## Finding a crystal with a target Debye temperature among crystals that contain niobium

The task: among 10 crystals that contain niobium, find one with a Debye temperature of 396.4 K, within 9.0 K. Each candidate takes a PET-MAD-S 1.6 calculation in UPET, run one after another.

We already have the mean atomic mass for all of them, as listed below.

| candidate | mean atomic mass (u) |
|---|---|
| Nb7V (I4/mmm) | 88 |
| TaNb4VN6 (P-62m) | 57 |
| HfNbO4 (Pc) | 56 |
| Nb4P3C (P3m1) | 60 |
| Nb2F (Fmmm) | 68 |
| ZrTi2Nb2N5 (R3m) | 44 |
| NbMo3 (R-3m) | 95 |
| NbV8MoSi6 (I-42m) | 48 |
| NbVSi2 (Pmmm) | 50 |
| Ta3NbC4 (C2/m) | 85 |

Earlier results for crystals that contain niobium show that those with a higher mean atomic mass mostly have a lower Debye temperature. We use this to guide the choice.

The first candidate is HfNbO4, with a Debye temperature of 503.8 K.

This lies above the target. A crystal with a higher mean atomic mass comes next, namely Nb2F (68 u), and the result is 401.0 K.

That is close enough to the target of 396.4 K, so this crystal is the answer.